The question here is at which pressure the density of GeBiSbS4 (I-4m2) reaches 5.85 g/cm³, within 0.03 g/cm³. We answer it with LDA calculations in CP2K 2026.2. Runs can be done at 0, 2, 4, 6 and 8 GPa, but not at any setting in between or beyond.

The first run, at 6 GPa, gives 5.99 g/cm³.

The current result is too high. Given that pressure raises the density, the setting 4 GPa is the sensible next step, and it yields 5.85 g/cm³.

That meets the target of 5.85 g/cm³. The search is complete after two runs.